Here is our question. At which pressure does the lattice parameter c of ZrMoN2 (R-3m) reach 14.5550 Å, within 0.0200 Å? We answer it with PET-OMat-S calculations in UPET 0.3.1. Keep in mind that only a few settings are available. They are 0, 5, 10 and 20 GPa.

First we try 20 GPa. We obtain 14.4140 Å. The current value is too low. Here the physics helps, since pressure usually shortens the lattice parameters. The next setting is therefore 10 GPa. It gives 14.5684 Å.

That is what we wanted. The target of 14.5550 Å is reached within the tolerance, and the search ends after two runs. The runs also allow an interpolation. It puts the setting for exactly 14.5550 Å at about 10.87 GPa.